## Solution: choosing among crystals that contain ruthenium by density

We look among 10 crystals that contain ruthenium for one with a density of 6.6 g/cm³, within 0.3 g/cm³. Each candidate is calculated separately with PBE in VASP 6.6.1. Below is the mean atomic mass of each candidate, known before the search starts.

```
candidate           mean atomic mass (u)
VNi2RuSi8 (P4/mmm)                    41
Co2PdRuGe2 (P-6m2)                    78
Co2NiRu (R3m)                         69
CoNiRu2 (P-6m2)                       80
IrRu11 (Pmm2)                        109
NiRuSi3 (I4mm)                        49
TaCoRhRu (Pmmm)                      111
Al2CuRu (Cmme)                        55
Ni2PdRuSi2Ge2 (Pm)                    66
Hf3CoRu2As3 (Amm2)                   113
```

Earlier results for crystals that contain ruthenium show that those with a higher mean atomic mass mostly have a higher density. We use this to decide which candidate to try next. Our first candidate, Hf3CoRu2As3, gives 11.9 g/cm³. That is too high, so the next candidate has a lower mean atomic mass: Ni2PdRuSi2Ge2, with 66 u. It gives 7.8 g/cm³. The value exceeds the target, so NiRuSi3, with a lower mean atomic mass of 49 u, comes next and gives 6.4 g/cm³. We have found the crystal we were looking for, after three runs.